**Screening crystals of three elements for a chosen Young's modulus**

In this exercise, the Young's modulus of 12 crystals of three elements is calculated candidate by candidate with MACE-MPA-0 in MACE, until one is found at 150 GPa within 10 GPa.

The table below lists the volume per atom of the candidates, as obtained in earlier calculations.

```
candidate  structure  volume per atom (Å³)
GaInSb2          R3m                 32.97
Ni2Pt3Ru5       P2/m                 13.91
ZrTiC2        P4/mmm                 11.92
Cd2HgO3         R-3m                 15.84
Cu3BiS4        P-43m                 20.49
FeCoAs2       Pmn2_1                 13.38
CdBi2O6       Pmn2_1                 14.95
FeNiO2        P4/mmm                 10.25
Ti2CuRu       P4/mmm                 14.44
NiMoSi2       P4/mmm                 12.64
CoNi3Pt2          Cm                 12.81
CoNiCu2         Cmmm                 11.48
```

For crystals of three elements, earlier results indicate that the Young's modulus is mostly lower where the volume per atom is larger. The choice of candidate is guided accordingly. The search starts at FeCoAs2, whose calculated Young's modulus is 222 GPa. As the result is too high, we proceed to Cd2HgO3, whose volume per atom of 15.84 Å³ is larger. The calculation gives 50 GPa. Joining the last two results by a straight line, we expect the target at a volume per atom of roughly 14.41 Å³. Among the candidates left, Ti2CuRu (14.44 Å³) is nearest, and its result is 147 GPa. The result matches the target of 150 GPa within the tolerance, so this is the crystal we were looking for.